Locating, among crystals that contain osmium, a crystal of given c-axis Drude plasma energy

Which of 9 crystals that contain osmium reaches a c-axis Drude plasma energy of 5.04 eV, within 0.20 eV? To answer this, I computed the c-axis Drude plasma energy of one candidate at a time with PBEsol in VASP 6.6.1.

The volume per atom of every candidate is known from earlier calculations and is given in the following table.

| candidate | structure | volume per atom (Å³) |
|---|---|---|
| RuOs | WC type | 13.615 |
| CoOs | P-3m1 | 12.390 |
| CoOs5 | R32 | 13.341 |
| CoOs | WC type | 12.193 |
| RuOs | P-6m2 | 13.627 |
| RuOs | P-3m1 | 13.629 |
| OsO2 | rutile | 10.639 |
| YOs2Si2 | I4/mmm | 16.438 |
| NiPt2Os | P4/mmm | 13.659 |

Within crystals that contain osmium, earlier calculations show that the c-axis Drude plasma energy mostly rises together with the volume per atom, such that a larger volume per atom means a higher c-axis Drude plasma energy. The search followed this trend. I began with RuOs (P-6m2) and found a c-axis Drude plasma energy of 8.82 eV. The value exceeds the target. I therefore chose a candidate with a smaller volume per atom, namely OsO2 (10.639 Å³), and obtained 3.35 eV. A linear estimate from the last two results places the target near a volume per atom of 11.562 Å³. The nearest remaining candidate is CoOs (WC type), with 12.193 Å³, which gave 5.84 eV. After three runs, the search ends without a match. The results so far, together with the rule that guided the search, place the wanted crystal at a volume per atom between 10.639 Å³ and 12.193 Å³, yet none of the untried candidates falls in that interval. The closest value I obtained was 5.84 eV, for CoOs (WC type).